Using AM05 in VASP 6.6.1, we search for the strain along [001] under uniaxial stress at which the volume per atom of CoNiSi4 (P4/mmm) lies within 0.01 Å³ of 12.62 Å³. We are restricted to the settings -1.5, -0.75, 0, +0.75 and +1.5 %, and no other runs can be performed.

We begin at 0 % and obtain 12.57 Å³. So far the value is too low. Since stretching a crystal usually gives it more volume, the next setting should lie on the side that corrects this, and we therefore try +0.75 %, which gives 12.59 Å³. From a linear estimate through the last two runs, the target should lie near +1.88 %. The closest setting on offer is +1.5 %, which gives 12.62 Å³. This falls within the tolerance, and with it the search ends after three runs in all.